**How to screen crystals of space group P-3m1 for a target volume per atom**

Here we look for a crystal with a volume per atom of 21.1 Å³, within 0.9 Å³, among 12 crystals of space group P-3m1. One candidate at a time is calculated with r2SCAN using VASP.

We already know the mean atomic mass of all candidates. It is listed below.

```
candidate,mean atomic mass (u)
Al3O2,22.59
Os2C3,83.30
MgZn2O3,33.84
Ti3C2,33.52
Al3Ni2,39.67
Ge2Sb2Te5,114.09
Si2C,22.73
Ti3H2,29.12
CdI2,122.07
Sc4ZrF2,44.15
Mg2ZnO3,27.00
SiGe2,57.78
```

What do earlier results for crystals of space group P-3m1 tell us? Mostly, a higher mean atomic mass goes together with a larger volume per atom, and we will let this guide the choice.

As a first try, CdI2 gives 38.6 Å³. That is too high, so next is a crystal with a lower mean atomic mass: Sc4ZrF2, at 44.15 u. It gives 20.9 Å³. Here we have found the crystal we wanted, after two runs.